This section seeks the thickness of a film with (11-20) faces that brings the band gap of Be2Cd2TeS3 (P3m1) to 1.37 eV, within 0.07 eV. The calculations are done with PBE in VASP. Only the settings 3.9, 5.9, 7.8 and 9.8 Å were available for the runs.

Starting at 7.8 Å, the calculation gives 1.64 eV. This is too high, and a single run does not show which way to go, so a second run is made at 5.9 Å. It gives 1.84 eV.

The last step went the wrong way, so the next run is at 9.8 Å, on the other side. It gives 1.34 eV. This is within the tolerance, so the search ends here.